# Searching over thickness of a film with (11-20) faces for a target minimum direct gap in CdZnS2 (P3m1)

For CdZnS2 (P3m1) I wanted the thickness of a film with (11-20) faces at which the minimum direct gap reaches 2.5 eV, within 0.1 eV. I searched for it with PBEsol calculations in VASP 6.6.1. The available settings are 3.9, 5.9, 7.9 and 9.8 Å. No runs are possible between or beyond these values.

I began with a run at 9.8 Å and got 2.0 eV.

Starting from the extreme setting gave a result below the target, so there was only one direction left to go. I moved to 5.9 Å, and the result was 2.2 eV.

Closer, but not yet there. Going further, to 3.9 Å, gave 2.5 eV.

Since this lies within the tolerance, no further runs were needed. The search took three runs in total.

The runs described above appear in the table below, earliest first.

```
thickness (Å)  minimum direct gap (eV)
9.8                                2.0
5.9                                2.2
3.9                                2.5
```